Problem: at which strain along [110] under uniaxial stress does the transverse strain of Al (fcc) reach 0.112 %, within 0.020 %? Calculations with RPBE in VASP answer this. Only the following settings are available: -1, -0.5, +0.5 and +1 %.

A first calculation at +1 % yields -0.226 %.

The value so far is too low. Since a crystal that is stretched in one direction usually shrinks across it, the next setting is -0.5 %, which gives 0.117 %. The search therefore ends here, after two runs, with a result close enough to 0.112 %.